The runs below seek the biaxial strain in the (001) plane at which MgSiO3 (C2/m) has a band gap of 4.02 eV, within 0.02 eV. All of them were carried out with LDA in CP2K. The geometries come from an earlier relaxation with PBEsol and were kept as they were for the present calculations. Because runs are possible only at -1, 0, +1 and +2 %, any setting outside this list lies beyond what the data set can address.

A first calculation at 0 % returns 4.26 eV.

Being too high, this first value calls for a second run to find the direction. At +2 % the result is 4.01 eV. That result lies close enough to the target of 4.02 eV, and no further runs were needed.